Goal: find the biaxial strain in the (001) plane at which SiO2 (rutile) has a volume per atom of 7.60 Å³, give or take 0.02 Å³. Method: WC in GPAW. For this check, the available settings are -3, -2, -1 and 0 %, so the answer has to come from one of those.

Starting point 0 %, result 7.95 Å³. The value so far is too high. Since stretching a crystal usually gives it more volume, the next run goes to -1 %, which gives 7.83 Å³. Drawing a straight line through the last two results puts the target near -2.9 %. I ran the nearest setting, -3 %, and got 7.61 Å³. Close enough to the target of 7.60 Å³. Done after three runs.

A summary of each run follows, listed in the order it was done.

| strain (%) | volume per atom (Å³) |
|---|---|
| 0 | 7.95 |
| -1 | 7.83 |
| -3 | 7.61 |